The question for HfTiGe2 (Cmmm) is at which strain along [010] under uniaxial stress its density reaches 8.87 g/cm³, within 0.01 g/cm³. We answer it with vdW-DF-C09 calculations in SIESTA. For this study, runs are limited to -1.5, 0, +1.5 and +3 %, with nothing in between.

First up is -1.5 %, giving 9.04 g/cm³. So far the result is too high. We know that stretching a crystal usually lowers its density, so that points to 0 % as the next setting. It gives 8.95 g/cm³. From the last two runs, a linear estimate lands at about +1.3 %. The closest setting we can use is +1.5 %. Result: 8.87 g/cm³. That is inside the tolerance, so the search stops here after three runs.